## Finding the strain along [100] under uniaxial stress that gives SrSnS3 (Pnma) the wanted mean nearest-neighbour distance

Goal: the strain along [100] under uniaxial stress that brings the mean nearest-neighbour distance of SrSnS3 (Pnma) to 2.6641 Å, within 0.0005 Å. Each run is a calculation with PBE+D3(BJ) in CP2K 2026.2. Runs are possible only at the following settings: 0, +1.5, +3 and +4.5 %.

I start at 0 %, which gives 2.6548 Å. The value so far is too low. Since stretching a crystal usually moves its atoms apart, the next run moves to +3 %, which gives 2.6603 Å. A linear estimate from the last two points puts the target near +5.1 %. I run at +4.5 %, the closest setting, and get 2.6638 Å. That is close enough to the target of 2.6641 Å, and the search stops after three runs.